Finding the pressure that gives BaO (rock salt) a chosen volume per atom

This section asks what pressure brings the volume per atom of BaO (rock salt) to 21.32 Å³. A tolerance of 0.05 Å³ applies, and the calculations use revTPSS in VASP. The accessible settings are limited to 0, 1, 2 and 4 GPa.

The search begins at 4 GPa, which yields 20.71 Å³. The value so far is too low. It is known that pressure lowers the volume per atom. The next run therefore uses 2 GPa, which gives 21.19 Å³. A straight line through the last two runs reaches the target at about 1.5 GPa. The nearest available setting is 1 GPa, which gives 21.46 Å³. The search ends without a setting inside the tolerance. The target of 21.32 Å³ falls between the results for the adjacent settings 1 GPa and 2 GPa. The better of these is 2 GPa, which gives 21.19 Å³. Interpolating linearly between them gives roughly 1.5 GPa.